### Screening crystals of four elements for a target formation energy

Among 12 crystals of four elements, one is wanted with a formation energy of -1.69 eV/atom, give or take 0.08 eV/atom. The formation energy comes from r2SCAN+rVV10 calculations in the unnamed plane-wave code, run for one candidate at a time.

The table below lists the mean nearest-neighbour distance of each candidate, taken from earlier calculations.

| candidate | mean nearest-neighbour distance (Å) |
|---|---|
| TaVMoO8 (P1) | 1.77 |
| Sr2NbPbO6 (P4/mmm) | 2.21 |
| SrMnTeO6 (P312) | 1.97 |
| SrAlGaSe4 (P4/nbm) | 2.52 |
| FeCuC2O6 (R-3) | 1.45 |
| La2BeSb2Se (P-6m2) | 2.72 |
| Ba2TaAsO6 (Fm-3m) | 2.19 |
| MgZnCd2O4 (Amm2) | 2.01 |
| Hf2WMoO10 (Cm) | 1.88 |
| WMo3Te5S3 (Cm) | 2.53 |
| NbMoSe3S (Pmm2) | 2.50 |
| Nb4CrCN4 (R3m) | 2.15 |

The choice here is guided by earlier results for crystals of four elements, where a larger mean nearest-neighbour distance has mostly come with a higher formation energy. First up is SrMnTeO6, with a result of -2.11 eV/atom. That is below the target. Next comes Nb4CrCN4, with a larger mean nearest-neighbour distance of 2.15 Å, and it gives -1.03 eV/atom. A linear estimate from the last two results points to a mean nearest-neighbour distance of about 2.04 Å. MgZnCd2O4, at 2.01 Å, is the nearest of those left, and its result is -1.69 eV/atom. That is close enough to -1.69 eV/atom, which makes this the crystal the search was after.